### Search over biaxial strain in the (001) plane for a chosen mean nearest-neighbour distance of KGaSe2 (I-42d)

Using r2SCAN in GPAW 26.7.0, I search for the biaxial strain in the (001) plane that gives KGaSe2 (I-42d) a mean nearest-neighbour distance of 2.6423 Å, with a tolerance of 0.0020 Å. The workflow only runs at a fixed set of settings, so I can choose among 0, +0.8, +1.6 and +2.4 % and no other values.

At 0 %, the first calculation yields 2.6280 Å. At this point the result was too low. It is known that stretching a crystal usually moves its atoms apart, so the next run used +0.8 % and gave 2.6381 Å. Moving the same way again, I run at +1.6 %, since the last step did not go far enough. The result is 2.6487 Å. No setting meets the target. Settings +0.8 % and +1.6 % are neighbours, and 2.6423 Å falls between their results, yet both miss by more than the tolerance. I report +0.8 % as the closest, at 2.6381 Å, and note that linear interpolation puts the target near +1.12 %.